Searching crystals that contain carbon for a wanted formation energy

The search covers 9 crystals that contain carbon. Target: a formation energy of 0.2728 eV/atom, within 0.0200 eV/atom. Each run is one rVV10 calculation in VASP 6.6.1 for one candidate.

We already have the mean atomic mass for all candidates. They are listed here.

```
candidate,mean atomic mass (u)
As2TeH4C (P2_1/c),36.69
Si5GeC4 (P3m1),26.11
TeH6C8 (P2_1),15.32
TaGeSnC (R3m),96.08
PH2C8SF3 (P-1),14.54
NbSiSnC (P3m1),62.93
Si3Ge2SnC6 (P-62m),35.02
InAuB2C2 (P-3m1),59.57
H3C4S (P2_1/c),10.39
```

For crystals that contain carbon, a higher mean atomic mass mostly means a higher formation energy. We use this to choose the next candidate. For H3C4S, the first candidate, the formation energy is -0.0201 eV/atom. Below the target. Next candidate: Si3Ge2SnC6, with a higher mean atomic mass of 35.02 u. Result: 0.6781 eV/atom. A straight line through the last two results reaches the target at a mean atomic mass near 20.72 u. The closest candidate still left is Si5GeC4 (26.11 u), which gives 0.0000 eV/atom. The search ends here without a match. The results so far and the search rule place the wanted mean atomic mass between 26.11 u and 35.02 u. No untried candidate falls in that range. The closest result is that of Si5GeC4, at 0.0000 eV/atom.